A search over tin-doped crystals for a chosen value of substitution energy

Our task is to find, among 15 tin-doped crystals, a crystal whose substitution energy is 2.3 eV, within 0.2 eV. Each candidate is calculated in turn with PBEsol, using VASP.

For each candidate, the table lists the distance to the site's neighbours from earlier calculations.

\begin{tabular}{lrrr}
\hline
candidate & crystal structure & defect & mean distance to neighbours (Å) \\
\hline
NbC & rock salt & Sn-doped, cell of 32 atoms & 2.256 \\
PtBi2 & P31m & Sn-doped, cell of 27 atoms & 2.733 \\
GaAlN2 & Pmc2\_1 & Sn-doped, cell of 32 atoms & 2.136 \\
TiNbCo4 & F-43m & Sn-doped, cell of 24 atoms & 2.802 \\
RuBiO3 & R3c & Sn-doped, cell of 30 atoms & 2.289 \\
GaBN2 & P3m1 & Sn-doped, cell of 48 atoms & 2.057 \\
Al2AsP & P-4m2 & Sn-doped, cell of 32 atoms & 2.602 \\
GaIn2Sb2As & P3m1 & Sn-doped, cell of 24 atoms & 2.719 \\
Ba2ZrHfO6 & P4/mmm & Sn-doped, cell of 40 atoms & 2.080 \\
Al2SbAs & C222 & Sn-doped, cell of 24 atoms & 2.763 \\
Al3Sb2As & P3m1 & Sn-doped, cell of 24 atoms & 2.763 \\
Al2Ga4As3P3 & Pm & Sn-doped, cell of 24 atoms & 2.572 \\
Al2GaSb3 & Imm2 & Sn-doped, cell of 30 atoms & 2.630 \\
BN & zinc blende & Sn-doped, cell of 54 atoms & 1.890 \\
WSi2 & I4/mmm & Sn-doped, cell of 27 atoms & 2.696 \\
\hline
\end{tabular}

For tin-doped crystals, earlier results suggest that distance to the site's neighbours and substitution energy mostly move in opposite directions. A candidate with a larger distance to the site's neighbours is therefore likely to have a lower substitution energy, and we choose accordingly.

Starting with Sn-doped Al2SbAs, we obtain 1.2 eV. Since we are below the target, we choose a crystal with a smaller distance to the site's neighbours. Sn-doped Al2GaSb3, at 2.630 Å, gives 0.8 eV. Contrary to the rule of thumb, Sn-doped Al2GaSb3 took us further from the target. The distance to the site's neighbours is evidently not the only factor, so we carry on. Since we are below the target, we choose a crystal with a smaller distance to the site's neighbours. Sn-doped Al2Ga4As3P3, at 2.572 Å, gives 2.2 eV. This crystal meets the requirement, which completes the search.